We look for a crystal with a maximum zone-centre phonon frequency without LO shift of 203.75 cm⁻¹, within 8.00 cm⁻¹, among 13 crystals with the half-Heusler structure. Candidates are calculated one at a time with LDA, using GPAW 26.7.0. Earlier calculations give the volume per atom of each candidate, as listed below.

| candidate | volume per atom (Å³) |
|---|---|
| AlGaAu | 17.8 |
| LiAlSn | 21.0 |
| YZnPb | 23.4 |
| LiHgP | 18.1 |
| LuPtSb | 21.8 |
| TiCoAs | 13.8 |
| MgAuSb | 21.7 |
| TaFeSb | 16.5 |
| TiCoP | 12.8 |
| BaClF | 25.3 |
| TiRhSb | 18.2 |
| LiPtSi | 14.9 |
| LiZnP | 14.7 |

Earlier results for crystals with the half-Heusler structure show that those with a larger volume per atom mostly have a lower maximum zone-centre phonon frequency without LO shift. This guides the choice of candidates.

We start with LiZnP, which gives 389.53 cm⁻¹. Since the value is too high, the next choice is YZnPb, with a larger volume per atom of 23.4 Å³. The result is 183.01 cm⁻¹. A linear estimate puts the target at a volume per atom of about 22.5 Å³. Of the remaining crystals, LuPtSb comes closest with 21.8 Å³, and its calculation gives 151.64 cm⁻¹. The result for LuPtSb moved away from the target, against the rule of thumb, so the volume per atom does not settle the matter on its own. The search continues. Since the value is too low, the next choice is TiRhSb, with a smaller volume per atom of 18.2 Å³. The result is 238.91 cm⁻¹. From the last two results, a straight line reaches the target at a volume per atom of roughly 19.7 Å³. The remaining candidate closest to this is LiAlSn, at 21.0 Å³, and it gives 287.36 cm⁻¹. With LiAlSn, the value moved away from the target despite the rule of thumb, so the volume per atom is not the whole story. The search carries on from here. Since the value is too high, the next choice is MgAuSb, with a larger volume per atom of 21.7 Å³. The result is 202.55 cm⁻¹. That value is close enough to 203.75 cm⁻¹, so this crystal is the one sought, found after six runs.